**Looking among crystals of space group P-62m that contain silicon for a set bulk modulus**

Aim: among 13 crystals of space group P-62m that contain silicon, find one with a bulk modulus of 232.61 GPa, within 4.00 GPa. Candidates are calculated one by one with PBEsol in the unnamed plane-wave code. The mean nearest-neighbour distance of every candidate is already known from earlier calculations. The values are these.

| candidate | mean nearest-neighbour distance (Å) |
|---|---|
| NbMoSi | 2.5483 |
| ScPdSi | 2.5881 |
| Cu2Si | 2.4566 |
| NbPdSi | 2.5014 |
| Mo6Si2Ge | 2.5513 |
| TiNbSi | 2.5623 |
| Ti3Nb3SiGe2 | 2.5799 |
| HfTiSi | 2.6293 |
| YAgSi | 2.7465 |
| ZrPdSi | 2.5858 |
| TaPdSi | 2.4911 |
| TaMoSi | 2.5455 |
| HfMoSi | 2.6064 |

Earlier results for crystals of space group P-62m that contain silicon show that those with a larger mean nearest-neighbour distance mostly have a lower bulk modulus. This guides the choice here, though the rule is drawn from crystals of space group P-62m that contain silicon only.

1. HfMoSi is calculated first and gives 195.88 GPa.
2. The result falls short. Choosing a smaller mean nearest-neighbour distance leads to TaMoSi (2.5455 Å), which gives 245.07 GPa.
3. Joining the last two points with a straight line gives a mean nearest-neighbour distance near 2.5609 Å. TiNbSi, with 2.5623 Å, is nearest among the rest and gives 180.66 GPa.
4. Since the value is too low, NbMoSi is chosen for its smaller mean nearest-neighbour distance of 2.5483 Å. Its result is 232.72 GPa.

This is the crystal in question, and the search ends.